Which biaxial strain in the (10-10) plane gives Al2GaN3 (P-3m1) a band gap of 2.23 eV, within 0.04 eV? Runs with PBEsol in VASP 6.6.1 settle it. The available settings are 0, +1.2, +2.4 and +3.6 %, and no others can be run.

Starting at 0 % gives 2.82 eV. Starting at the extreme setting left a value that is too high. Every remaining setting lies on one side. The next run uses +1.2 % and gives 2.52 eV.

A linear estimate from the last two runs puts the target near +2.4 %. The closest setting, +2.4 %, gives 2.22 eV. Close enough to the target. Search finished after three runs.